I looked for the strain along [0001] under uniaxial stress that brings the transverse strain of Hf2Ti2C3N (R-3m) to 0.3 %, within 0.1 %, using PET-OMAD-S in UPET 0.3.1. For reference, the setup only allows runs at -3, -1.5, +1.5 and +3 %.

The first setting tried is +1.5 %, which gives -0.3 %. As the value is too low and a crystal that is stretched in one direction usually shrinks across it, the search shifts to -3 %. That run gave 0.7 %. A straight line through the last two runs hits the target at about -1.2 %. The nearest setting available is -1.5 %, which gives 0.3 %. Good enough, as it's inside the tolerance, and the search ends there.